Here is our question. Which of 16 crystals that contain lead has a volume per atom of 26.6 Å³, within 0.6 Å³? We calculate the volume per atom for one candidate at a time, using PBE in VASP.

The table below lists the mean atomic mass of every candidate. These values are already known.

\begin{tabular}{lr}
\hline
candidate & mean atomic mass (u) \\
\hline
MgPb (Pmma) & 115.8 \\
SrFeRuPbO6 (F-43m) & 54.8 \\
La2Zn3Fe2Pb (Cmcm) & 99.1 \\
CaPbSe2 (P4/mmm) & 101.3 \\
CaWPb2O6 (I4/m) & 73.4 \\
SiGe7Pb4 (P3m1) & 113.8 \\
Sc2HfPbO6 (Pmn2\_1) & 57.2 \\
ZrRuPb2O6 (P4/mmm) & 70.3 \\
Sr2HfPbO6 (P4/m) & 65.7 \\
Zn2PbSe2S (P-3m1) & 88.0 \\
Ge3Pb (P3m1) & 106.3 \\
BaRuSnPbO6 (I-4) & 66.0 \\
Sr2RuPbO6 (I4/m) & 58.0 \\
Zr4ZnPbC2 (P-6m2) & 82.7 \\
Si3Pb (P3m1) & 72.9 \\
Mg2CdPb (Pmm2) & 92.1 \\
\hline
\end{tabular}

We can use earlier results for crystals that contain lead. In these, a higher mean atomic mass usually comes with a larger volume per atom. So the mean atomic mass helps us choose. First we calculate Mg2CdPb. The result is 24.3 Å³. The result is below what we want. We turn to La2Zn3Fe2Pb, which has a higher mean atomic mass of 99.1 u. Its calculation gives 21.4 Å³. With La2Zn3Fe2Pb, we got further from the target. The rule of thumb did not work here. Other things besides the mean atomic mass matter. The search goes on. To bring the value up, the next candidate needs a higher mean atomic mass. That is MgPb, with 115.8 u, which gives 26.6 Å³. That is a match. The crystal meets the target of 26.6 Å³, and the search ends after three runs.